For Al3SbAsP (P3m1), we searched for the biaxial strain in the (0001) plane yielding a mean nearest-neighbour distance of 2.438 Å within 0.002 Å, with each run calculated at the PBEsol level in ABINIT. Runs can be carried out only at -4.5, -3, -1.5 and 0 %, with no intermediate settings.

A first calculation at 0 % gives a value of 2.447 Å. It is known that stretching a crystal usually moves its atoms apart. As the value reached so far is too high, the search moves to the side this points to, where -1.5 % gives 2.438 Å. The value is within the tolerance, which ends the search.